Screening films that contain indium by ionisation energy

Target: an ionisation energy of 5.697 eV, within 0.050 eV. Candidates: 9 films that contain indium. I calculate them one by one with LAK, in VASP 6.6.1. Structural relaxation was done separately, with PBEsol. Each candidate's band gap, taken from earlier calculations, is shown below.

```
candidate,crystal structure,film,band gap (eV)
ScIn2N3(110),–,"11 Å, Sc at the surface",1.0
GaInAs2(100),Pmn2_1,8.3 Å,1.6
AlIn2Sb3(100),I-4m2,9.1 Å,1.0
Al3InO6(100),–,"12 Å, In at the surface",3.9
GaInSb2(11-20),P3m1,8.9 Å,1.2
In5SbAs4(11-20),R3m,8.7 Å,1.3
InAs(110),–,"9 Å, As at the surface",1.4
In2SbP(110),–,"8 Å, Sb at the surface",0.8
AlIn2Sb2P(010),Imm2,11.0 Å,0.6
```

Among films that contain indium, a larger band gap has mostly gone with a higher ionisation energy in earlier results. This guides my choice.

1. The first calculation, for InAs(110), gives 5.207 eV.
2. That is below the target. Next is GaInAs2(100), with a larger band gap of 1.6 eV. Result: 5.243 eV.
3. Below target. The next choice is Al3InO6(100), with a larger band gap of 3.9 eV, giving 6.821 eV.

I found no match. From the results so far and the rule behind the search, the crystal I want should have a band gap between 1.6 eV and 3.9 eV, but none of the untried candidates falls in that range. The closest was GaInAs2(100), at 5.243 eV.